### Crystals that contain scandium: picking a crystal by its maximum zone-centre phonon frequency without LO shift

Among 15 crystals that contain scandium, you look for a maximum zone-centre phonon frequency without LO shift of 962.98 cm⁻¹, with a tolerance of 20.00 cm⁻¹. The calculations run one by one in UPET 0.3.1 with PET-OMat-S.

We start from known values. The next table gives the volume per atom of each candidate from earlier work.

```
candidate            volume per atom (Å³)
Li2Sc2Sn (P4/mbm)                  20.180
Sc3Ta3Cd2 (P-4m2)                  20.242
ScCu2 (I4/mmm)                     15.148
Y3Sc2BN6 (P3m1)                    12.066
ScVInC (P-6m2)                     15.760
Sc5GaN6 (P-62m)                    13.257
ScTaRu2Si2 (Pmn2_1)                15.417
ScBN2 (R3m)                        10.189
Sc2AlN3 (Imm2)                     13.245
Y4MgScOs2 (R-3m)                   22.467
Sc2Pd3Ru3C2 (P-4m2)                14.054
Sc2GeTe2Se2 (Imm2)                 26.796
ScIn3Pt2 (R3m)                     22.498
LiScTa (P6_3/mmc)                  18.544
ScAlIn2N4 (Cm)                     14.240
```

The choice follows a trend from earlier results for crystals that contain scandium. Where the volume per atom is larger, the maximum zone-centre phonon frequency without LO shift is mostly lower.

The first candidate is LiScTa, and its maximum zone-centre phonon frequency without LO shift comes out as 424.35 cm⁻¹. That is too low, so the next candidate has a smaller volume per atom: Y3Sc2BN6, with 12.066 Å³. It gives 646.01 cm⁻¹. The result lies below the target. You move to a smaller volume per atom and pick ScBN2 (10.189 Å³), which yields 965.92 cm⁻¹. That matches the target of 962.98 cm⁻¹, and the search ends after three runs.